Which of these 17 crystals that contain oxygen comes to a density of 8.55 g/cm³, within 0.20 g/cm³? Each is calculated in turn with PBE using VASP 6.6.1.

The candidates and their known mean atomic masses are as follows.

```json
[
  {"candidate": "SnO (C2/m)", "mean atomic mass (u)": 67.4},
  {"candidate": "La2ZrO3 (P6/mmm)", "mean atomic mass (u)": 69.5},
  {"candidate": "Li3Ta2O (R-3m)", "mean atomic mass (u)": 66.5},
  {"candidate": "SnTeO4 (I422)", "mean atomic mass (u)": 51.7},
  {"candidate": "Ga2SnO4 (I-42m)", "mean atomic mass (u)": 46.0},
  {"candidate": "Be2CdO3 (P3m1)", "mean atomic mass (u)": 29.7},
  {"candidate": "Cd3O4 (R-3m)", "mean atomic mass (u)": 57.3},
  {"candidate": "AlO6 (P-3m1)", "mean atomic mass (u)": 17.6},
  {"candidate": "Mg3SnO4 (Pm-3m)", "mean atomic mass (u)": 32.0},
  {"candidate": "HfAlO (P4/nmm)", "mean atomic mass (u)": 73.8},
  {"candidate": "Pb5B4O11 (P1)", "mean atomic mass (u)": 62.8},
  {"candidate": "CaNb2O5 (P6/mmm)", "mean atomic mass (u)": 38.2},
  {"candidate": "MgRuO (P4/mmm)", "mean atomic mass (u)": 47.1},
  {"candidate": "Ho2O (P4_2/mnm)", "mean atomic mass (u)": 115.3},
  {"candidate": "SrTi2O4 (P6/mmm)", "mean atomic mass (u)": 35.3},
  {"candidate": "CaO (CsCl type)", "mean atomic mass (u)": 28.0},
  {"candidate": "Se2O (R-3m)", "mean atomic mass (u)": 58.0}
]
```

Within crystals that contain oxygen, earlier results link a higher mean atomic mass to a higher density in most cases. This points the search to the next candidate.

1. We begin with Mg3SnO4. Its density comes out as 4.45 g/cm³.
2. The last value is too low. A higher mean atomic mass points to La2ZrO3, at 69.5 u, which gives 4.04 g/cm³.
3. Against the rule of thumb, La2ZrO3 lies further from the target. Other factors than the mean atomic mass play a part, and we go on. To raise the result, we choose Ho2O, whose mean atomic mass of 115.3 u is higher. The calculation gives 9.80 g/cm³.
4. To lower the result, we choose HfAlO, whose mean atomic mass of 73.8 u is lower. The calculation gives 8.64 g/cm³.

With a value this close to the target of 8.55 g/cm³, this crystal is the answer, found after four runs.